For NbCrMo2N4 (P2/m), which strain along [100] under uniaxial stress gives a volume per atom of 9.95 Å³, within 0.01 Å³? We answer this with calculations in UPET, using PET-OMat-S. A run may be requested at 0, +0.75, +1.5 and +2.25 %, but not at any other setting.

The first run, at 0 %, gives 9.91 Å³. As things stand the result is too low. We know that stretching a crystal usually gives it more volume, and this points towards +1.5 %. That setting gives 9.99 Å³.

A linear estimate from the last two runs puts the target at roughly +0.75 %. We therefore run at +0.75 %, the closest available setting, and obtain 9.95 Å³. The value lies inside the tolerance, so the search finishes with three runs.